Reaching a target band gap in GaN (wurtzite) by adjusting the share of Ga replaced by Al

The question here is at which share of Ga replaced by Al the band gap of GaN (wurtzite) reaches 3.7 eV, within 0.1 eV. We answer it with PBEsol calculations in VASP 6.6.1. The available settings are limited to 0, 33.3, 66.7, 83.3 and 100 %.

At 66.7 %, the first calculation yields 3.4 eV. That is too low, and a single run doesn't tell us which way to go, so a second run is made at 0 %. It gives 1.9 eV. A linear estimate from the last two runs points to about 80 %. The nearest setting we can use is 83.3 %, and it gives 3.7 eV. This lies within the tolerance around the target of 3.7 eV, and the search stops after three runs.